## Determination of the thickness of a film with (110) faces at which TiN (rock salt) attains a target density of states near the Fermi level

To locate the thickness of a film with (110) faces giving a density of states near the Fermi level of 0.418 states/eV per atom (within 0.006 states/eV per atom) for TiN (rock salt), a series of PBEsol calculations was run in SIESTA. Before the properties were calculated, each structure had been relaxed at the PBE level. The grid of settings comprised 4.5, 7.5, 10.5 and 13.5 Å only.

At 10.5 Å, the initial calculation yielded 0.459 states/eV per atom. A second run was needed to determine the direction, because the value was too high. At 4.5 Å it gave 0.531 states/eV per atom.

As the last step had increased the distance to the target, the next run was made at 13.5 Å instead, with the result 0.418 states/eV per atom. The result met the target of 0.418 states/eV per atom within the tolerance, so no further runs were made.

Each calculation reported in this section appears in the table below, in the order in which it was run.

| thickness (Å) | DOS within 0.2 eV of the Fermi level (states/eV per atom) |
|---|---|
| 10.5 | 0.459 |
| 4.5 | 0.531 |
| 13.5 | 0.418 |